Among 11 crystals of space group Cmmm, a crystal with a minimum direct gap of 2.187 eV within 0.100 eV is sought. The minimum direct gap is obtained for one candidate after another from PW91 calculations in FLEUR. The crystal structures used here had previously been relaxed with PBE.

The mean atomic mass of each candidate is already known and is listed below.

| candidate | mean atomic mass (u) |
|---|---|
| Sc5InN6 | 35.3 |
| Ba2I2O | 108.9 |
| Sr2I2O | 89.0 |
| YNbO4 | 41.0 |
| La2LuTaO7 | 67.8 |
| LuNbO4 | 55.3 |
| HfSnO4 | 60.2 |
| SnSiO4 | 35.1 |
| W2MoO9 | 50.6 |
| La2YTaO7 | 60.0 |
| Ca2I2O | 70.0 |

Previous results for crystals of space group Cmmm suggest that a higher mean atomic mass is mostly accompanied by a larger minimum direct gap. The next candidate is chosen on this basis.

For Sr2I2O, the first candidate, the calculated minimum direct gap is 2.679 eV. To lower the result, the next crystal has a lower mean atomic mass: Ca2I2O, at 70.0 u. Its calculation gives 2.169 eV. This crystal matches the target of 2.187 eV within the tolerance. The search ends after two runs.